Among 14 crystals of three elements, we look for one whose elastic constant C11 is 318.05 GPa, to within 10.00 GPa. Each candidate is calculated in turn with SevenNet-0, using SevenNet.

Previous calculations provide the mean nearest-neighbour distance for all candidates. They are shown in the table that follows.

| candidate | structure | mean nearest-neighbour distance (Å) |
|---|---|---|
| Hg4Se3S | P-43m | 2.655 |
| NaBiO2 | R-3m | 2.466 |
| HfSi2C3 | P3m1 | 1.944 |
| Ta2VN3 | P-62m | 2.010 |
| TaMoC2 | P4/mmm | 2.213 |
| MgCuO3 | R-3 | 1.952 |
| Ag6AuPd | P4/mmm | 2.913 |
| HfWN2 | P-3m1 | 2.209 |
| Al2RuMo5 | P-4m2 | 2.542 |
| NbCrC2 | R-3m | 2.129 |
| Co2CuSn | Heusler | 2.575 |
| CoCuMo2 | P4/mmm | 2.608 |
| Mg2SnSe3 | P-3m1 | 2.819 |
| Mg2CdAg | Heusler | 2.957 |

Among crystals of three elements, a larger mean nearest-neighbour distance has mostly gone together with a lower elastic constant C11 in earlier results, and the search makes use of this.

Starting with NaBiO2, we find an elastic constant C11 of 122.26 GPa. To bring the value up, we move to a smaller mean nearest-neighbour distance and take MgCuO3, at 1.952 Å. The calculation gives 213.78 GPa. This is too low, so the next candidate should have a smaller mean nearest-neighbour distance: HfSi2C3, with a mean nearest-neighbour distance of 1.944 Å. It gives 320.07 GPa. The result meets the target of 318.05 GPa within the tolerance, and this crystal is the one sought.